A crystal with the wanted shear modulus among crystals that contain gallium

You want to know which of 14 crystals that contain gallium comes to a shear modulus of 17 GPa, give or take 2 GPa. I work through them one at a time with PET-OMAD-S in UPET 0.3.1. The table below lists the volume per atom of each candidate from earlier calculations.

```json
[
  {"candidate": "AlGa2In2N5", "structure": "C222", "volume per atom (Å³)": 12.72},
  {"candidate": "LiGa2Pt", "structure": "Heusler", "volume per atom (Å³)": 14.08},
  {"candidate": "Ga3InSb2As2", "structure": "Pm", "volume per atom (Å³)": 26.90},
  {"candidate": "AlGa3Bi4", "structure": "P-43m", "volume per atom (Å³)": 31.79},
  {"candidate": "GaIn3Sb3As", "structure": "Pmm2", "volume per atom (Å³)": 31.43},
  {"candidate": "GaInS3", "structure": "C2/m", "volume per atom (Å³)": 21.45},
  {"candidate": "GaIn2As2N", "structure": "Imm2", "volume per atom (Å³)": 21.37},
  {"candidate": "Ga8SbP5N2", "structure": "R3m", "volume per atom (Å³)": 18.67},
  {"candidate": "GaAuO2", "structure": "P6_3/mmc", "volume per atom (Å³)": 11.95},
  {"candidate": "Ga2In4Sb5P", "structure": "P3m1", "volume per atom (Å³)": 30.92},
  {"candidate": "Al2GaP2N", "structure": "Imm2", "volume per atom (Å³)": 16.71},
  {"candidate": "Ga2SbP", "structure": "P-4m2", "volume per atom (Å³)": 24.01},
  {"candidate": "CaGa", "structure": "Cmcm", "volume per atom (Å³)": 25.01},
  {"candidate": "GaAlN2", "structure": "P4/mmm", "volume per atom (Å³)": 8.88}
]
```

Earlier results for crystals that contain gallium show that those with a larger volume per atom mostly have a lower shear modulus, and I use that to guide the choice.

I start with AlGa2In2N5, which gives 75 GPa. That is too high, so I take a crystal with a larger volume per atom next: Ga2SbP, whose volume per atom is 24.01 Å³. It gives 34 GPa. A straight line through the last two results puts the target at a volume per atom of about 28.69 Å³. Of the crystals left, Ga3InSb2As2 comes nearest (26.90 Å³), and it gives 27 GPa. The linear estimate from the last two results points to a volume per atom of about 31.03 Å³. Ga2In4Sb5P is nearest among those left, with 30.92 Å³, and comes out at 22 GPa. Too high, so I move to a larger volume per atom. AlGa3Bi4 has 31.79 Å³ and comes out at 17 GPa. It falls within the tolerance, so this crystal is the one, found after five runs.